**Tuning the uniaxial stress of SnPbO3 (cubic perovskite) by strain along [001] under uniaxial stress**

At which strain along [001] under uniaxial stress does the uniaxial stress of SnPbO3 (cubic perovskite) come to -2.647 GPa, within 0.500 GPa? Calculations with PBEsol in VASP 6.6.1 answer this. Runs are available only at the following settings: -2, -1, +1 and +2 %.

A first run at -2 % yields -5.369 GPa. Going to +1 % is the natural next step, because the value is too low and more stretching needs more tensile stress. The run at +1 % gives 2.333 GPa. Drawing a straight line through the last two results puts the target near -0.9 %. The closest setting on offer is -1 %, and it gives -2.552 GPa. That falls within the tolerance, which completes the search in three runs.